Here is a search problem. For Na2MgC2O6 (R-3), at which pressure does the mean nearest-neighbour distance come to 1.5543 Å within 0.0010 Å? The runs use PBE in VASP 6.6.1. Only the settings 0, 2.5, 5 and 7.5 GPa are open to us, so we work with these.

We start at 0 GPa. The result is 1.5636 Å. The current value is too high, and pressure usually brings the atoms closer together. Both together point to 5 GPa as the next setting. Running it gives 1.5466 Å. A straight line through the last two runs reaches the target at about 2.7 GPa. The nearest available setting is 2.5 GPa, and it gives 1.5547 Å. We are within the tolerance now, and the search stops.